Tuning the density of Al2CoRh (P4/mmm) by strain along [100] under uniaxial stress

The task is to find the strain along [100] under uniaxial stress at which the density of Al2CoRh (P4/mmm) reaches 7.03 g/cm³, within 0.01 g/cm³. This is determined by calculations with PBE in VASP 6.6.1. Only the settings -1.5, -0.75, 0, +0.75 and +1.5 % can be run.

Run 1 at -0.75 % gives 7.11 g/cm³. The current result is too high. Since stretching a crystal usually lowers its density, the next run uses +0.75 %, on the side this indicates. It gives 7.06 g/cm³. The linear estimate is +1.65 %. The next run is therefore at +1.5 %, and it gives 7.03 g/cm³. The result is within the tolerance, so no further runs are needed. Total: three runs.